## Searching crystals that contain arsenic for a given effective hole mass

Problem: find a crystal among 13 crystals that contain arsenic with an effective hole mass of 1.329 mₑ, within 0.050 mₑ. Method: calculate the effective hole mass with r2SCAN in VASP, candidate by candidate. The table below lists the minimum direct gap of every candidate, taken from earlier calculations.

```
candidate    structure  minimum direct gap (eV)
Ag3AsO3            R3c                     2.36
Au3AsS3            R3m                     1.07
B5SbAs2P2          R3m                     1.94
Mg3Zn3As4        P-42m                     0.39
Al2Ga5As4P3        R3m                     1.50
PbAs2O6          P-31m                     3.32
In3As2P           Imm2                     0.37
Al4SbAsP2         Pmm2                     1.02
In3AsP2           Pmm2                     0.66
Ga4As3P             Cm                     1.17
Ga2CuAsS2        I-4m2                     0.40
In4AsP3             Cm                     0.82
NaAsNF             R3m                     2.42
```

For crystals that contain arsenic, earlier results show that minimum direct gap and effective hole mass mostly rise together: a larger minimum direct gap usually means a larger effective hole mass. The choice follows from this.

We begin with Ga2CuAsS2. Its effective hole mass comes out as 0.251 mₑ.

The value falls short of the target, which points to a crystal with a larger minimum direct gap. NaAsNF has 2.42 eV, and its calculation gives 1.299 mₑ.

Its value matches the target of 1.329 mₑ within the tolerance, and the search stops after two runs.